The aim of this part of the work was to locate the thickness of a film with (10-10) faces for which the electron affinity of ZnO (wurtzite) equals 4.92 eV within a tolerance of 0.02 eV. The calculations were carried out with PBE+D3 in VASP. All calculations were performed on structures that had previously been relaxed with PBE. Since runs are possible only at 5.7, 8.5, 11.4 and 14.2 Å, the answer is restricted to these values.

The first calculation, at 14.2 Å, gives 4.99 eV. With the first run at the edge of the range giving too high a value, the search could continue in one direction only, and the run at 8.5 Å then gave 4.79 eV. The target therefore lies between the results at 8.5 Å and 14.2 Å, so the next calculation was made at 11.4 Å, between the two. It gives 4.91 eV. This is close enough to the target of 4.92 eV to fall within the tolerance, which ended the search.

All calculations referred to in the preceding paragraphs are gathered in the table below, listed chronologically.

```
thickness (Å)  electron affinity (eV)
14.2                             4.99
8.5                              4.79
11.4                             4.91
```